The question is at which pressure the band gap of Zr3PbO4F6 (Fm-3m) comes to 2.626 eV, within 0.020 eV. It is settled by PBEsol calculations run in the unnamed code. Possible settings: 0, 4, 8, 12 and 16 GPa only.

Run one is at 0 GPa and gives 2.770 eV. 8 GPa comes next, because the first run, made at an extreme setting, gave too high a value and left settings on one side only. Result: 2.622 eV. Close enough to 2.626 eV, and the search stops here.